Which of 11 crystals of four elements has a minimum direct gap of 3.3 eV within 0.1 eV? The minimum direct gap is calculated with TASK in GPAW 26.7.0, one candidate at a time. Prior to these calculations, the structures were relaxed with HSE06.

The known mean atomic mass of the candidates is as follows:

| candidate | mean atomic mass (u) |
|---|---|
| ZnHgPbSe3 (P3m1) | 118 |
| LuScAs2O8 (I-4m2) | 41 |
| MgZn2CdS4 (I-42m) | 49 |
| SrAu2SiS4 (I222) | 80 |
| Ba2TaBiO6 (R-3) | 76 |
| LiInCd2Se4 (I-42m) | 83 |
| ZnAg2SiS4 (I-4) | 55 |
| SrSc2ZrO6 (P4/mmm) | 36 |
| ZnBePbSe3 (P3m1) | 86 |
| Au2SiPbS4 (I222) | 95 |
| Ba2TaAlO6 (Fm-3m) | 58 |

For crystals of four elements, earlier results indicate that the minimum direct gap is mostly smaller where the mean atomic mass is higher. This guides the choice.

1. We start with MgZn2CdS4, whose minimum direct gap comes out as 3.7 eV.
2. Being too high, the result calls for a higher mean atomic mass. Ba2TaAlO6, with 58 u, gives 4.7 eV.
3. The result for Ba2TaAlO6 runs against the rule of thumb and lies further from the target, so more than the mean atomic mass matters. We continue. A higher mean atomic mass should lower the result, so LiInCd2Se4 (83 u) is calculated next, giving 2.5 eV.
4. A straight line through the last two results puts the target at a mean atomic mass of about 74 u. Of those left, Ba2TaBiO6 (76 u) comes nearest and gives 3.5 eV.
5. The straight line through the last two results reaches the target near a mean atomic mass of 77 u. The nearest candidate left is SrAu2SiS4 (80 u), with 3.2 eV.

This is the crystal sought, and the search ends.